Calculations with PBEsol in VASP, performed for one candidate at a time, were used to find which of 13 crystals of three elements has a formation energy of −2.62 eV/atom, within 0.07 eV/atom. As a starting point, the following table gives the volume per atom of each candidate from earlier calculations.

| candidate | structure | volume per atom (Å³) |
|---|---|---|
| Ag8O3F | P-3m1 | 13.8 |
| HfTi2N3 | P2/m | 10.1 |
| BiSbTe3 | Pnma | 32.5 |
| ZrSi5C6 | P3m1 | 11.2 |
| YVB4 | Pmmm | 9.7 |
| TaSiGe | P4mm | 15.1 |
| Zn4Te3Se | P3m1 | 26.6 |
| Mg5ZnO6 | P4/mmm | 9.4 |
| EuAg3Hg2 | Cmmm | 21.9 |
| Ta3Al3C5 | Cm | 11.2 |
| KCd4P3 | R-3m | 23.8 |
| NbAsO5 | P4/nmm | 13.0 |
| TlIr2Si2 | P-3m1 | 16.8 |

Guided by earlier results for crystals of three elements, candidates were chosen on the basis that a larger volume per atom mostly goes with a higher formation energy among them.

The first candidate, Ag8O3F, gives a formation energy of −0.19 eV/atom.

Next, Mg5ZnO6 was chosen for its smaller volume per atom of 9.4 Å³, since the previous value was too high. It yields −2.59 eV/atom.

Accordingly, this is the crystal being sought, found after two runs.